At which pressure does the band gap of MnCuO2 (P-1) reach 0.873 eV, to within 0.020 eV? Calculations with LDA+U in SIESTA answer this. Crystal structures were relaxed with PBEsol before these calculations. The available settings are 0, 2.5, 5 and 10 GPa, and no others.

Starting at 0 GPa, the value comes out at 1.021 eV. Since the first run sat at the edge of the available settings and its value was too high, the remaining settings all lie on one side. Of these, 2.5 GPa is tried next and gives 0.984 eV. The last two runs, joined by a straight line, point to about 10.0 GPa. The run is made at 10 GPa, the nearest setting, and gives 0.799 eV. On a linear estimate the target lies at about 7.0 GPa. The nearest setting that can be used is 5 GPa. It gives 0.921 eV. Closest result: 5 GPa, at 0.921 eV. It is still outside the tolerance. The target of 0.873 eV falls between the results for the neighbouring settings 5 GPa and 10 GPa, and a straight line between them reaches it at about 7.0 GPa. No setting fits.

The runs so far, listed in the order in which they were carried out.

| pressure (GPa) | band gap (eV) |
|---|---|
| 0 | 1.021 |
| 2.5 | 0.984 |
| 10 | 0.799 |
| 5 | 0.921 |